### Comparing crystals that contain tin against a target minimum direct gap

Among 10 crystals that contain tin, we look for one with a minimum direct gap of 3.28 eV, within 0.10 eV, calculating each candidate separately with mBJ in VASP. Structural relaxation was done beforehand, with PBE.

Already available for all candidates is the mean atomic mass, shown in the table.

| candidate | structure | mean atomic mass (u) |
|---|---|---|
| BaTiSnPbO6 | F-43m | 60.7 |
| SnSiO4 | I4_1md | 35.1 |
| SiSn2CO8 | C2 | 33.8 |
| TiMn2SnO6 | R3 | 37.2 |
| Zn2SiSnO6 | R3 | 37.4 |
| Ti2SnO6 | C222 | 34.5 |
| ZrTiSn2O6 | Amm2 | 47.3 |
| HfCd4SnO8 | P2/m | 62.5 |
| GeSnTeS | Cm | 87.8 |
| SiSnN2O | Cc | 38.2 |

Earlier results for crystals that contain tin show that those with a higher mean atomic mass mostly have a smaller minimum direct gap. This guides the choice of candidates.

Calculating GeSnTeS first gives a minimum direct gap of 0.76 eV.

This is too low, so a crystal with a lower mean atomic mass is tried next: ZrTiSn2O6, whose mean atomic mass is 47.3 u. It gives 2.38 eV.

To bring the value up, the search moves to a lower mean atomic mass. With 34.5 u, Ti2SnO6 is chosen, and it gives 4.57 eV.

Next comes SiSnN2O, whose mean atomic mass of 38.2 u is closest to the linear estimate of 42.0 u. Its result is 3.61 eV.

No match was found. The expected mean atomic mass lies between 38.2 u and 47.3 u, based on the results collected and on the rule that steered the search. None of the candidates not yet tried falls inside this interval. The one that came closest was SiSnN2O, with 3.61 eV.